# Selection by maximum zone-centre phonon frequency without LO shift among crystals that contain sulfur

r2SCAN calculations in the unnamed plane-wave code are used to identify, among 8 crystals that contain sulfur, a crystal whose maximum zone-centre phonon frequency without LO shift equals 536 cm⁻¹ within 9 cm⁻¹. One candidate is calculated at a time.

The following table lists the candidates together with their mean nearest-neighbour distance, taken from earlier calculations.

| candidate | structure | mean nearest-neighbour distance (Å) |
|---|---|---|
| Zn3PbS4 | P3m1 | 2.39 |
| Zn2Cd2TeSe2S | P3m1 | 2.51 |
| CdZnS2 | R3m | 2.40 |
| AuBS2 | I-42d | 2.09 |
| Y2Si2S7 | C2/m | 2.22 |
| Zn2CdTe2S | Cm | 2.49 |
| ScTlS2 | P6_3/mmc | 2.75 |
| AlCuSeS | I2_12_12_1 | 2.31 |

Earlier results for crystals that contain sulfur show that a larger mean nearest-neighbour distance mostly goes with a lower maximum zone-centre phonon frequency without LO shift, and this trend is used to guide the choice of candidates. Zn2Cd2TeSe2S is calculated first and gives 307 cm⁻¹. The result lies below the target, and the next candidate is therefore AuBS2, whose mean nearest-neighbour distance is smaller at 2.09 Å. A value of 620 cm⁻¹ is obtained. From a straight line through the two most recent results, a mean nearest-neighbour distance of about 2.20 Å is expected to meet the target. Y2Si2S7 (2.22 Å) comes closest among those left and gives 534 cm⁻¹. The search ends with Y2Si2S7, whose value of 534 cm⁻¹ lies within the tolerance. Three runs were performed in total.